Progress on finding a wanted mean nearest-neighbour distance among crystals that contain niobium

Our aim is a crystal with a mean nearest-neighbour distance of 2.194 Å, within 0.020 Å, among 10 crystals that contain niobium. We calculate candidates one after the other with PET-OMat-S in UPET 0.3.1.

The following table gives the known mean atomic mass for each candidate.

| candidate | mean atomic mass (u) |
|---|---|
| TaNbRu6 (P4/mmm) | 110.0 |
| ZrNb2MoO8 (Pmm2) | 41.7 |
| Nb2PtIrMo4 (Pm) | 119.6 |
| Nb3AlRhMo3 (Pmm2) | 87.1 |
| NbC (Cmcm) | 52.5 |
| NbMo5N6 (C2/m) | 54.7 |
| HfNbN2 (P-6m2) | 74.9 |
| TiNbCo6 (P4/mmm) | 61.8 |
| Zr2Nb2N3 (I4/mmm) | 58.6 |
| TaNbSi2 (Immm) | 82.5 |

The search relies on earlier results for crystals that contain niobium, in which a higher mean atomic mass mostly comes with a larger mean nearest-neighbour distance.

First we calculate HfNbN2 and obtain 2.242 Å.

Too high. We therefore turn to TiNbCo6, whose mean atomic mass is lower at 61.8 u, and obtain 2.535 Å.

The result for TiNbCo6 moves away from the target, against the rule of thumb, so mean atomic mass does not decide everything. We continue the search. We are above the target and move to a lower mean atomic mass: ZrNb2MoO8, at 41.7 u, yields 2.127 Å.

The linear estimate through the last two points is a mean atomic mass of 45.0 u. The nearest candidate still open is NbC, with 52.5 u. The result is 2.200 Å.

This crystal is the one the search looks for, so it ends here.